Finding a crystal with a chosen volume per atom among crystals that contain platinum

Which of 11 crystals that contain platinum has a volume per atom of 14.34 Å³, within 0.10 Å³? The volume per atom is calculated with PBE in VASP, one candidate at a time.

The table below lists the candidates with their mean atomic mass, which is already known.

| candidate | structure | mean atomic mass (u) |
|---|---|---|
| Fe2Ni3Pt3 | C2/m | 109.1 |
| ScMn2Pt5B2 | P4/mbm | 115.2 |
| FePtSi4 | R-3m | 60.5 |
| MnFePdPt5 | Amm2 | 149.1 |
| AlNiPtAs | Pmn2_1 | 88.9 |
| Pt4Bi7Sb | R3 | 197.1 |
| MnFeCo9Pt | P3m1 | 69.7 |
| FeNi3Pt | I4mm | 85.4 |
| TaPtRu2 | Heusler | 144.5 |
| Al2Ni5Pt | R-3m | 67.8 |
| NiPdPt2Si4 | Pm | 83.5 |

Among crystals that contain platinum, a higher mean atomic mass mostly goes with a larger volume per atom, according to earlier results. This helps us choose the next candidate.

For the first candidate, MnFeCo9Pt, we obtain a volume per atom of 11.61 Å³.

We are below the target, so we move to Fe2Ni3Pt3, with a higher mean atomic mass of 109.1 u. Its result is 13.15 Å³.

Drawing a straight line through the last two points, we expect the target near a mean atomic mass of 139.5 u. The closest remaining candidate is TaPtRu2, at 144.5 u, which yields 15.42 Å³.

The linear estimate from the last two results is a mean atomic mass of about 127.7 u. We take ScMn2Pt5B2, whose mean atomic mass of 115.2 u is nearest, and obtain 14.32 Å³.

This is the crystal we were looking for, so the search ends after four runs.